It was to be determined at which biaxial strain in the (111) plane the density of Ge (diamond) comes to 5.234 g/cm³ within 0.020 g/cm³. Calculations were performed with VASP at the PBEsol level. No runs can be carried out except at 0, +1, +2 and +3 %.

A first calculation was made at 0 %, yielding 5.286 g/cm³. So far the result is too high. It is known that stretching a crystal usually lowers its density. Accordingly, +2 % is chosen as the next setting, and 5.124 g/cm³ is obtained. According to a straight line through the last two runs, the target lies at about +0.6 %. The closest setting available, +1 %, gave 5.204 g/cm³. Between 0 % and +1 %, which are neighbours among the available settings, the target of 5.234 g/cm³ is passed, but neither of their results falls within the tolerance. The result closest to the target is that of +1 %, with 5.204 g/cm³. By a straight line between the two results, the target would be reached at about +0.6 %.